To find the strain along [1-100] under uniaxial stress at which the minimum direct gap of W4Te3Se5 (P3m1) comes to 1.047 eV (within 0.006 eV), I did a series of PBE+D3(BJ) calculations with GPAW. The setup allows runs at -1.5, -1, -0.5 and 0 %, but not at any other setting.

The run at −0.5 % came first, with 1.000 eV. It came out too low. To find out which way to go, I ran −1 % as well and got 1.029 eV.

Drawing a straight line through the last two results puts the target near −1.31 %, so I went to the closest setting, −1.5 %, and got 1.057 eV. Neither of the adjacent settings −1.5 % and −1 % gets within the tolerance, although 1.047 eV lies between what they give. The best of them is −1.5 %, with 1.057 eV. By linear interpolation the target would be reached at about −1.32 %, which is not one of the available settings.

I have put every run mentioned above into the table below, listed in the order they were carried out.

| strain (%) | minimum direct gap (eV) |
|---|---|
| −0.5 | 1.000 |
| −1 | 1.029 |
| −1.5 | 1.057 |